## Which biaxial strain in the (0001) plane gives CdSn3Se2S2 (R-3m) the wanted mean nearest-neighbour distance

The question is at which biaxial strain in the (0001) plane the mean nearest-neighbour distance of CdSn3Se2S2 (R-3m) reaches 2.8447 Å, within 0.0009 Å. I answered it with LDA calculations in CP2K. We can run the calculations at -1, -0.5, 0, +0.5 and +1 % and at no other setting.

Starting at -0.5 %, the result is 2.8379 Å. So far the value is too low. The next setting follows from the fact that stretching a crystal usually moves its atoms apart, which points to 0 %. Its result is 2.8424 Å. The last step went the right way but not far enough, so the next run is at +1 %, further along. It gives 2.8519 Å. The results at 0 % and +1 % fall on either side of the target, so +0.5 % was chosen between them. It gives 2.8471 Å. Neither 0 % nor +0.5 % gets within the tolerance of the target value 2.8447 Å, although the target lies between their results and no setting lies between them. 0 % is nearer, at 2.8424 Å. Linear interpolation between the two gives about +0.24 %.

All runs mentioned so far are collected below in the order they were run.

| strain (%) | mean nearest-neighbour distance (Å) |
|---|---|
| -0.5 | 2.8379 |
| 0 | 2.8424 |
| 1 | 2.8519 |
| 0.5 | 2.8471 |